Finding the right density among crystals that contain silicon

We want a crystal with a density of 4.786 g/cm³, within 0.100 g/cm³, from a list of 11 crystals that contain silicon. Method: PBE, program: CP2K 2026.2, one candidate per run. For guidance, the mean atomic mass of each candidate, already known:

| candidate | structure | mean atomic mass (u) |
|---|---|---|
| Si5GeC2 | R3m | 29.63 |
| Ti2Ni2SiSn | Pmn2_1 | 59.99 |
| SiGe2Sn | R3m | 73.01 |
| NiIrSi4 | R-3m | 60.54 |
| TaSi5C6 | P31m | 32.79 |
| Si4Ge5Sn | I-4m2 | 59.42 |
| Zr2Si3Pb | C2/m | 78.98 |
| TaW2SiGe5 | Cm | 104.43 |
| SiGe4Sn3 | R3 | 84.34 |
| HgSiAsN | P3m1 | 79.40 |
| Si5Ge4Sn3 | P3m1 | 65.59 |

Earlier results for crystals that contain silicon show that those with a higher mean atomic mass mostly have a higher density, which helps pick the next candidate. First candidate: Si4Ge5Sn, with a density of 4.197 g/cm³. Below target. Next is Si5Ge4Sn3, with a higher mean atomic mass (65.59 u). Result: 4.296 g/cm³. The linear estimate points to a mean atomic mass of about 96.13 u. Closest among the rest is TaW2SiGe5, with 104.43 u. Result: 11.119 g/cm³. From a straight line through the last two results, we'd want a mean atomic mass near 68.38 u. SiGe2Sn comes nearest (73.01 u) and gives 4.663 g/cm³. A straight line through the last two results puts the target at a mean atomic mass of about 73.61 u. Of those left, Zr2Si3Pb (78.98 u) is closest, and it gives 6.835 g/cm³. After five runs, the search ends without a suitable crystal. By the guiding rule and what we've computed, its mean atomic mass should lie between 73.01 u and 78.98 u. No untried candidate does. The best we got was 4.663 g/cm³, for SiGe2Sn.